**Finding the biaxial strain in the (001) plane that gives CuBSe2 (I-42d) the wanted mean nearest-neighbour distance**

The question here is at which biaxial strain in the (001) plane the mean nearest-neighbour distance of CuBSe2 (I-42d) reaches 2.2006 Å, within 0.0005 Å. We answer it with rVV10 calculations in VASP. Only a fixed set of settings is available for runs, namely 0, +0.5, +1 and +1.5 %.

The first run, at +1.5 %, gives 2.2039 Å.

So far the result is too high. The physics helps here: stretching a crystal usually moves its atoms apart. Following that, we go to +1 %, which gives 2.2007 Å.

This falls inside the tolerance, so the search is finished.